A target lattice parameter a for LaAlO3 (R-3c): search over the share of Al replaced by Ru

The lattice parameter a of LaAlO3 (R-3c) is to be brought to 5.36 Å, within 0.01 Å. The required share of Al replaced by Ru is found by runs with PBEsol, done in the unnamed code. No settings other than 0, 7.14, 12.5 and 25 % can be used for the runs.

At 25 %, a first value of 5.42 Å is obtained. Too high a value was returned by the first run. That run had been made at an extreme setting. For this reason the remaining candidates all lie on one side, and 12.5 % is taken next. The result is 5.40 Å. The direction was right, but the step was too short. The next run is made at 0 %. The result is 5.35 Å. At 0 %, 5.35 Å is obtained. This meets the target of 5.36 Å. In all, three runs were made. For exactly 5.36 Å, about 2.50 % would be needed. This is found by interpolation between the runs.

For reference, the runs are tabulated below in the sequence in which they were performed.

| share replaced (%) | a (Å) |
|---|---|
| 25 | 5.42 |
| 12.5 | 5.40 |
| 0 | 5.35 |